Selecting from crystals that contain lead on the basis of band gap

Here 10 crystals that contain lead are searched for a band gap of 3.66 eV, within 0.20 eV, with one candidate at a time calculated by HSE06@PBE in GPAW. The crystal structures had been relaxed with r2SCAN+D3(BJ) before these calculations.

For every candidate the mean atomic mass is already known, as listed below.

```
candidate  structure  mean atomic mass (u)
BaPbF4        P4/nmm                 70.09
CaPbF4        P4/nmm                 53.88
CdPbTe2          R3m                143.70
PbI2          P6_3mc                153.67
SrPbCl4       P4/nmm                 72.77
SnPbI6            R3                135.91
PbF4          I4/mmm                 56.64
PbO           P4/nmm                111.60
HgPbS2           R3m                117.98
SrPbBr4       P4/nmm                102.41
```

Since earlier results for crystals that contain lead show a higher mean atomic mass mostly going with a smaller band gap, the candidates are chosen accordingly.

To begin with, SnPbI6 is calculated and yields 1.32 eV.

Since the result is too low, the next candidate has a lower mean atomic mass. This is SrPbCl4, at 72.77 u, and it gives 4.36 eV.

Too high a result calls for a higher mean atomic mass, and PbO, with 111.60 u, gives 1.95 eV.

Next, because the value is too low, comes SrPbBr4, whose mean atomic mass of 102.41 u is lower. Its result is 3.53 eV.

Since this is within the tolerance of the target value, this crystal is the one that was looked for, found after four runs.